Among 15 crystals of space group Pm-3m, the one sought has a transverse speed of sound of 3.837 km/s, allowing 0.100 km/s. Its transverse speed of sound is obtained candidate by candidate with LDA in SIESTA. Below, the candidates appear with their mean atomic mass, which is known in advance.

\begin{tabular}{lr}
\hline
candidate & mean atomic mass (u) \\
\hline
Ba3MgO4 & 62.5 \\
HfTi3N4 & 47.3 \\
Sc3AlN & 35.2 \\
Sc3InN4 & 38.2 \\
Sr3PbS4 & 74.8 \\
Ba3SrF8 & 54.3 \\
ZrHf3N4 & 85.3 \\
BaMg3O4 & 34.3 \\
Pb4Te3Se & 161.3 \\
Ge & 72.6 \\
Si & 28.1 \\
As & 74.9 \\
Na4H3I & 27.7 \\
Pb4TeSe3 & 149.2 \\
Na4H3Cl & 16.3 \\
\hline
\end{tabular}

For crystals of space group Pm-3m, earlier results show that the transverse speed of sound is mostly lower where the mean atomic mass is higher. This rule guides which candidate comes next. The search opens with BaMg3O4, whose transverse speed of sound comes out as 3.996 km/s. Since the result exceeds the target, Sc3InN4 follows, its mean atomic mass being higher at 38.2 u. The result is 5.166 km/s. The result for Sc3InN4 moved away from the target, against the rule of thumb, so the mean atomic mass is not all that counts. Since the result exceeds the target, ZrHf3N4 follows, its mean atomic mass being higher at 85.3 u. The result is 3.774 km/s. That value meets the target of 3.837 km/s, so this crystal is the one looked for.